### Finding the biaxial strain in the (0001) plane that gives Zn3CdSe2S2 (P3m1) a chosen density

For Zn3CdSe2S2 (P3m1), a density of 5.162 g/cm³ is targeted, with a tolerance of 0.010 g/cm³. The biaxial strain in the (0001) plane is varied, and each setting is calculated with WC in GPAW. The calculations are available only at the following settings: -3.6, -2.4, -1.2 and 0 %.

The search begins at -1.2 %, which gives 5.080 g/cm³. It is known that stretching a crystal usually lowers its density. With the current value too low, this fixes the side on which the next setting lies. The run at -2.4 % gave 5.164 g/cm³. The target was 5.162 g/cm³, and this result lies within the tolerance. The search therefore ends.